# Target surface energy of VO2 (P4_2/mnm): scan over thickness of a film with (100) faces

Calculations with PBEsol in VASP 6.6.1 were run for VO2 (P4_2/mnm) to find the thickness of a film with (100) faces giving a surface energy of 0.785 J/m², within 0.007 J/m². Calculations were possible only at 4.5, 6.8, 9.1 and 11.3 Å, so the search was restricted to these settings.

The search began with a run at 11.3 Å and a result of 0.708 J/m².

The opening run sat at one end of the range of settings, and its result was too low. That left settings on one side only, and the run at 6.8 Å that followed gave 0.784 J/m². With this result inside the tolerance, the search was complete after two runs.